## Worked example: which biaxial strain in the (001) plane yields the wanted density of states near the Fermi level for FeRh (CsCl type)

The task is to find the biaxial strain in the (001) plane that brings the density of states near the Fermi level of FeRh (CsCl type) to 1.33 states/eV per atom, within 0.02 states/eV per atom. Each run is a calculation with PBEsol in GPAW. Only the settings -4.5, -3, -1.5 and 0 % are available for the calculations.

We begin at −3 %. The result is 1.13 states/eV per atom.

The value falls short of the target. We do not yet know the direction of change, so a second run is made at 0 %. The result is 0.99 states/eV per atom.

The value moved away from the target. So the next run is at −4.5 %, in the opposite direction. The result is 1.33 states/eV per atom.

This lies within the tolerance, so we are done.

The next table summarizes the runs described so far. They are listed in the order in which they were carried out.

| strain (%) | DOS within 0.2 eV of the Fermi level (states/eV per atom) |
|---|---|
| −3 | 1.13 |
| 0 | 0.99 |
| −4.5 | 1.33 |